To establish the thickness of a film with (110) faces that gives VAl (P4/mmm) a mean nearest-neighbour distance of 2.6331 Å, within 0.0020 Å, a series of PBE calculations is run in Quantum ESPRESSO. Calculations are available only at 3.8, 7.6, 11.3 and 15.1 Å.

Starting at 11.3 Å, the calculation gives 2.6235 Å. The value lies below the target, but with only one point the direction in which to proceed is undetermined. A run at 15.1 Å gives 2.6332 Å. This satisfies the tolerance. The search therefore ends, having required two runs in total.